### Volume per atom of Si (diamond) as a function of biaxial strain in the (001) plane

The aim is to find the biaxial strain in the (001) plane at which the volume per atom of Si (diamond) reaches 20.11 Å³, within 0.05 Å³. Calculations with EDIP in LAMMPS are used to answer this. Calculations are available only at 0, +1, +2 and +3 %, so the question can be answered only for these settings.

The first run, at +1 %, gives 20.26 Å³. Given that stretching a crystal usually gives it more volume, and that the present value is too high, the setting 0 % follows. Its result is 20.02 Å³. The target 20.11 Å³ falls between the results for 0 % and +1 %, which are adjacent settings. Both miss the tolerance. Closest: 0 %, at 20.02 Å³. A straight line between the two results crosses the target near +0.4 %.